The task is to find the strain along [001] under uniaxial stress at which CuSbS2 (Pnma) has a transverse strain of -0.22 %, to within 0.02 %. The calculations use r2SCAN in the unnamed plane-wave code. The calculations can be set up for the following settings and no others: -1, -0.5, +0.5 and +1 %.

At -0.5 %, the first calculation yields 0.11 %. So far the result is too high. We know that a crystal that is stretched in one direction usually shrinks across it. This points to +1 % as the next setting, which gives -0.21 %. The deviation from the target of -0.22 % is within the tolerance, so no further runs are needed.